Target: a band gap of 5.41 eV for PbCl2 (Pnma), with a tolerance of 0.01 eV. We vary the biaxial strain in the (001) plane and calculate each case with PBE0@PBE in GPAW 26.7.0. Structure relaxation was done first, with r2SCAN, and the values here build on those structures. Only 0, +1.5, +3 and +4.5 % are possible settings for a run here.

Run one, at 0 %: 5.51 eV. The first run used an end of the available range and gave a value above the target. Only settings on one side remain, so +1.5 % is run next. It gives 5.48 eV. From the last two runs, a straight line gives about +5.0 %. Closest available is +4.5 %, which gives 5.36 eV. A linear estimate through the last two runs points to about +3.3 %. We run the nearest setting, +3 %, and obtain 5.42 eV. That is within the tolerance, so the search stops here.